Target: band gap equal to 1.27 eV within 0.02 eV, among 14 crystals that contain selenium. Method HSE06@PBE, code GPAW, one candidate per run. Structures were not relaxed at this level but taken from an r2SCAN+rVV10 relaxation.

Mean atomic mass is available for all candidates beforehand:

| candidate | mean atomic mass (u) |
|---|---|
| Mo4Te5SeS2 (Cm) | 97.1 |
| Ge2Sn2Se3S (Pm) | 81.5 |
| Pb4Bi4Te5Se5 (Pm) | 149.9 |
| WMoSe4 (P-6m2) | 99.3 |
| Sn2TeSe (P2_1/m) | 111.0 |
| Ge4Se3S (P-1) | 69.9 |
| GeBi3SbSe7 (P3m1) | 114.5 |
| MgPbSe2 (Cm) | 97.4 |
| Ge3PbSe4 (Pm) | 92.6 |
| WMo3TeSe3S4 (Pm) | 80.4 |
| W4TeSe4S3 (Pm) | 106.3 |
| Mo4Te5Se3 (Cm) | 104.9 |
| Re2Se4Cl5 (P1) | 78.7 |
| W4Te3Se4S (Pm) | 122.2 |

In crystals that contain selenium, the mean atomic mass and band gap have mostly moved in opposite directions in earlier results: a higher mean atomic mass, a smaller band gap. That is used to pick the next candidate. Starting with Mo4Te5Se3, the band gap comes out as 1.02 eV. Too low. Moving to a lower mean atomic mass, I ran WMo3TeSe3S4 (mean atomic mass 80.4 u) and got 1.27 eV. This crystal meets the target within the tolerance. Total: two runs.